# Strain along [110] under uniaxial stress as a control on the volume per atom of LaBiS2O (P4/nmm)

Which strain along [110] under uniaxial stress gives LaBiS2O (P4/nmm) a volume per atom of 22.420 Å³, within 0.010 Å³? We answer this with PBE+D3(BJ) calculations in the unnamed plane-wave code. We treat the settings as a discrete list: -0.75, 0, +0.75 and +1.5 %. A run at any value outside this list is not possible.

At 0 %, our first run yields 22.500 Å³.

So far the result is too high. We know that stretching a crystal usually gives it more volume. This points us to -0.75 %, and the run there gives 22.419 Å³. With this value inside the tolerance, the search is complete after two runs.